The search runs over 10 crystals of three elements. The target mean nearest-neighbour distance is 2.6393 Å, within 0.0300 Å. One candidate at a time gets a PET-OMat-S calculation in UPET 0.3.1.

Each candidate comes with a known mean atomic mass. The table shows these values.

| candidate | mean atomic mass (u) |
|---|---|
| MgAlB4 (Immm) | 15.8 |
| Zr3Si3N8 (Pm) | 33.6 |
| Ga5Sb4As (R3m) | 91.1 |
| Nb2Al3Pt (P6_3/mmc) | 77.0 |
| TaZnN2 (P-6m2) | 68.6 |
| CoNi2Cu2 (R-3m) | 60.7 |
| NbMnB2 (Amm2) | 42.4 |
| TiTaSi4 (F222) | 56.9 |
| MgNi2Sn (Heusler) | 65.1 |
| Cu2SiO4 (I-42m) | 31.3 |

Here is a rule of thumb for crystals of three elements. When the mean atomic mass is higher, the mean nearest-neighbour distance is mostly larger, too. Earlier results support this, and we use it to choose.

1. We start with Cu2SiO4. The result is 1.7448 Å.
2. Too low. We move to Ga5Sb4As, whose mean atomic mass is higher at 91.1 u. That gives 2.6273 Å.

That result falls inside the tolerance. The search ends here with this crystal, after two runs.